**Finding the biaxial strain in the (110) plane at which Bi2SeO2 (I4/mmm) reaches a given mean nearest-neighbour distance**

In this exercise we look for the biaxial strain in the (110) plane at which Bi2SeO2 (I4/mmm) has a mean nearest-neighbour distance of 2.506 Å, within 0.001 Å. The calculations are done with PBEsol in Quantum ESPRESSO. Runs are available only at -0.8, 0, +0.8 and +1.6 %, and no intermediate settings may be used.

We begin at +1.6 % and obtain 2.514 Å. So far the value is too high. Since stretching a crystal usually moves its atoms apart, the next setting should lie on the side that corrects this, and we therefore try 0 %, which gives 2.506 Å. This is within the tolerance of the target, so the search ends here.